## Tuning the mean nearest-neighbour distance of AlInCu2O4 (P-3m1) through the strain along [0001] under uniaxial stress

We search for the strain along [0001] under uniaxial stress that gives AlInCu2O4 (P-3m1) a mean nearest-neighbour distance of 1.9177 Å within 0.0008 Å. The mean nearest-neighbour distance is calculated with PBE in GPAW. Only the settings -1.5, -1, -0.5 and 0 % are available for calculation.

The first run, at 0 %, gives 1.9275 Å. The search has so far given a value that is too high. We used the fact that stretching a crystal usually moves its atoms apart to choose the next setting. That setting is -1 %. The result is 1.9173 Å. The deviation from 1.9177 Å is within the tolerance. In total, the search took two runs.